### Searching films that contain zinc for a given ionisation energy

Question: which of 15 films that contain zinc has an ionisation energy of 5.83 eV, within 0.08 eV? We calculate the ionisation energy with HSE06@PBE in GPAW, one candidate at a time. The geometries come from an earlier relaxation with r2SCAN, not from the method used for the values.

For every candidate, the band gap is available from earlier calculations. They are listed below.

| candidate | crystal structure | film | band gap (eV) |
|---|---|---|---|
| MgZnO2(010) | Pmc2_1 | 11.2 Å | 3.51 |
| ZnGa2S4(101) | I-42m | 9.3 Å | 3.20 |
| Zn2BeTeS2(010) | Imm2 | 7.8 Å | 2.43 |
| Zn4TeSe2S(100) | I-42m | 5.7 Å | 3.07 |
| ZnO(110) | zinc blende | 11.3 Å | 2.72 |
| Zn3SeS2(11-20) | P3m1 | 5.8 Å | 3.38 |
| ZnCdTeSe(11-20) | R3m | 6.4 Å | 2.31 |
| ZnSe(10-10) | P6_3mc | 3.5 Å | 3.17 |
| ZnCd2Te3(100) | Imm2 | 4.5 Å | 2.81 |
| Mg2Zn4Te3S3(010) | Cm | 6.2 Å | 3.24 |
| MgZn2Se3(010) | Imm2 | 12.2 Å | 2.94 |
| ZnPbS2(11-20) | R3m | 5.8 Å | 2.50 |
| ZnSb(001) | Pbca | 8.1 Å | 1.04 |
| ZnS(10-10) | P6_3mc | 4.4 Å | 1.80 |
| SrCaZn4P4(010) | C2/m | 6.0 Å | 1.55 |

Earlier results for films that contain zinc show that those with a larger band gap mostly have a higher ionisation energy. That guides the choice here. The first run, for ZnGa2S4(101), gives 7.08 eV. The result is above the target, so we move to a smaller band gap. ZnS(10-10) has 1.80 eV and gives 5.67 eV. The result is below the target, so we move to a larger band gap. Zn2BeTeS2(010) has 2.43 eV and gives 5.37 eV. Zn2BeTeS2(010) moves us away from the target instead of toward it. The band gap alone does not settle it. We go on searching. Since that is too low, we pick a crystal with a larger band gap, namely ZnCd2Te3(100) at 2.81 eV. It gives 5.85 eV. So ZnCd2Te3(100) is the answer, with 5.85 eV. We needed four runs.